### Which of the crystals of space group Pm that contain sulfur has the required band gap?

Which of 13 crystals of space group Pm that contain sulfur has a band gap of 2.147 eV, to within 0.100 eV? The band gap is calculated with r2SCAN in VASP, one candidate at a time.

Each candidate's mean atomic mass is available in advance, and the values are set out below.

```
candidate      mean atomic mass (u)
Zn4SeS3                          55
Nb2Mo2SeS5                       62
Cd3Hg3Te4S2                     126
Mg4Ga2Ag2Se7S                    65
Hg4SeS3                         122
Sn2Te2SeS                       101
Ag6AsPS8                         63
Mg4TeS3                          40
Cd4SeS3                          78
Ga4SeS3                          57
Mg3Cd3Te4S2                      82
NaCuH2S2                         25
Mg3Zn2CdS6                       42
```

We are guided by earlier results for crystals of space group Pm that contain sulfur: within this group, a higher mean atomic mass mostly goes with a smaller band gap.

The first candidate is Zn4SeS3, whose band gap comes out at 2.397 eV. The result is above the target. The next candidate should have a higher mean atomic mass, and Nb2Mo2SeS5, at 62 u, gives 0.000 eV. A linear estimate from the last two results points to a mean atomic mass of roughly 56 u. Among those not yet tried, Ga4SeS3 lies nearest with 57 u, and we obtain 2.063 eV. That matches the target of 2.147 eV, so this crystal is the one sought.